### Setting the band gap of Ca3BN3 (P4/mmm) by thickness of a film with (110) faces

I ran LDA in VASP 6.6.1 to find the thickness of a film with (110) faces at which Ca3BN3 (P4/mmm) reaches a band gap of 0.87 eV. The tolerance was 0.01 eV. The structures were not relaxed with the method used here. That step was done with PBE. The runs are limited to 5.1, 7.6, 10.1 and 12.6 Å.

The first run, at 12.6 Å, gives 0.66 eV. Since the first run already used a setting at the end of the range, there was nowhere to go but back. Its value had been too low. I moved to 7.6 Å. That run gives 0.82 eV. The last step helped, but not enough. 5.1 Å, further along, gives 0.87 eV. That is within the tolerance, so the search stops here.